Our goal is to find, among 13 crystals that contain lead, a crystal with a formation energy of -2.328 eV/atom, to within 0.100 eV/atom. The formation energy is calculated with PBE in CP2K, one candidate at a time.

We don't have to calculate the mean atomic mass. It is already known for all candidates:

| candidate | structure | mean atomic mass (u) |
|---|---|---|
| CaHgPbSe3 | P-6 | 114.1 |
| ZrHfPb2O6 | I4/m | 78.0 |
| Si2Pb3C3 | Amm2 | 89.2 |
| Re2Pb | I4/mmm | 193.2 |
| Ti2SnPbO6 | P4mm | 51.8 |
| SrTiRuPbO6 | P4mm | 54.0 |
| CdPbSe2 | P3m1 | 119.4 |
| SrTi2PbO6 | P4mm | 48.7 |
| CaZrNbPbO6 | F-43m | 52.7 |
| Nb3Pb | Pm-3n | 121.5 |
| CaZrRuPbO6 | F-43m | 53.6 |
| Lu2Pb2O7 | C2/m | 79.7 |
| ZrAu2PbSe4 | Imm2 | 126.0 |

Among crystals that contain lead, earlier results show that a higher mean atomic mass mostly comes with a higher formation energy. This guides which candidate we try next. Starting with ZrAu2PbSe4, the formation energy is -0.373 eV/atom. Too high. SrTiRuPbO6, whose mean atomic mass is 54.0 u, is lower in mean atomic mass and gives -2.046 eV/atom. The result exceeds the target, so a lower mean atomic mass is needed. SrTi2PbO6 has 48.7 u and gives -2.732 eV/atom. This is below the target. The next crystal is CaZrRuPbO6, whose mean atomic mass of 53.6 u is higher. It gives -2.049 eV/atom. The result exceeds the target. The next choice, Ti2SnPbO6, has a lower mean atomic mass of 51.8 u and gives -2.294 eV/atom. This is the crystal we were looking for, so the search ends here.